The task was to find the biaxial strain in the (001) plane at which the volume per atom of Al2CoNi (Cmcm) reached 12.138 Å³, within 0.020 Å³. This was determined with MACE-MPA-0 calculations in MACE 0.3.16. No runs could be made outside the settings -1, 0, +1 and +2 %.

The starting point was 0 %. The result was 11.820 Å³. It was known that stretching a crystal usually gives it more volume. As the current value was too low, the search moved to +1 %, which gave 11.978 Å³.

The last two runs, joined by a straight line, indicated about +2.0 %. At +2 %, the closest available, the result was 12.136 Å³. This was within the tolerance, and the search ended after three runs.